Goal: find which of 10 crystals that contain zinc has a minimum direct gap of 2.8 eV, within 0.1 eV. The minimum direct gap is calculated for one candidate at a time with HSE06 in VASP 6.6.1. The crystal structures had been relaxed with r2SCAN before these calculations.

The table gives the mean atomic mass of each candidate, known in advance.

```
candidate   structure  mean atomic mass (u)
ScZn4AlO7    P6_3/mmc                  34.3
ZnSiO3            R3m                  28.3
ZnCdHgSe3        Imm2                 102.5
ZnCd2Te3         P3m1                 112.2
Zn5TeSeS3        Imm2                  63.0
Zn2AlAgTe4      I-42m                  97.0
ZnGeO3            R3c                  37.2
Zn2HgS3           R3m                  71.3
ZnHgTeSe         P3m1                 118.1
ScZn2Se3F       P-6m2                  61.7
```

Earlier results for crystals that contain zinc show that those with a higher mean atomic mass mostly have a smaller minimum direct gap. This guides the choice.

The first candidate is ZnSiO3. Its minimum direct gap comes out as 4.4 eV. Since the value is too high, Zn2HgS3 is tried next for its higher mean atomic mass of 71.3 u. It gives 1.8 eV. Linear estimate from the last two results: a mean atomic mass of about 54.8 u. Next is ScZn2Se3F (61.7 u), the closest left, with 2.3 eV. Since the value is too low, ZnGeO3 is tried next for its lower mean atomic mass of 37.2 u. It gives 3.7 eV. Ending the search here. From the results so far and the guiding rule, the wanted crystal should have its mean atomic mass between 37.2 u and 61.7 u. No candidate left untried falls between these values. Closest so far: ScZn2Se3F at 2.3 eV.